Determination of the pressure that sets the mean nearest-neighbour distance of K3W4O12 (Im-3m)

This search looks for the pressure that gives K3W4O12 (Im-3m) a mean nearest-neighbour distance of 2.0390 Å, allowing 0.0020 Å. All runs are done in the unnamed code with r2SCAN. Only the settings 0, 4, 8, 12 and 16 GPa are accessible to the calculations.

A first calculation at 0 GPa gives 2.0711 Å. 4 GPa is chosen next because the value so far is too high and pressure usually brings the atoms closer together. It gives 2.0598 Å. The last two runs define a straight line that meets the target at about 11.4 GPa. At 12 GPa, the nearest setting available, the result is 2.0397 Å. This meets the target of 2.0390 Å within the tolerance, and the search is complete after three runs.

Below, the complete sequence of runs is given as a table, from first to last.

| pressure (GPa) | mean nearest-neighbour distance (Å) |
|---|---|
| 0 | 2.0711 |
| 4 | 2.0598 |
| 12 | 2.0397 |